We ask which of 11 crystals that contain lead has a band gap of 3.80 eV, within 0.10 eV. We compute the band gap for one candidate at a time with PBEsol0 in VASP. The geometries come from an earlier relaxation with PBEsol.

For guidance, the known mean atomic mass of each candidate appears below.

```
candidate      structure  mean atomic mass (u)
Ca2TiPbO6         P4/mmm                    43
Pb2TeSe             P3m1                   155
Sr2TiPbO6         P4/mmm                    53
Ca2HfPbO6         P4/mmm                    56
TiSnPb2O6         P4/mmm                    68
Pb2TeS              R-3m                   144
Ba2CaTi4PbO12     I4/mmm                    45
BaTi2PbO6           Pmm2                    54
Pb2SeS              R-3m                   131
SrTi2PbO6           Pmm2                    49
PbTiO3               R3m                    61
```

Previous results on crystals that contain lead indicate that the band gap is mostly smaller where the mean atomic mass is higher. The search relies on this trend.

We start with BaTi2PbO6, which gives 3.94 eV. This exceeds the target. The next candidate has a higher mean atomic mass. We choose PbTiO3, with 61 u, which yields 3.99 eV. Contrary to the trend, PbTiO3 takes us further from the target. This shows that the mean atomic mass does not decide everything. We continue. Since the value is above the target, we try TiSnPb2O6, with a higher mean atomic mass of 68 u. This gives 3.72 eV. It matches 3.80 eV within the tolerance. The search ends after three runs.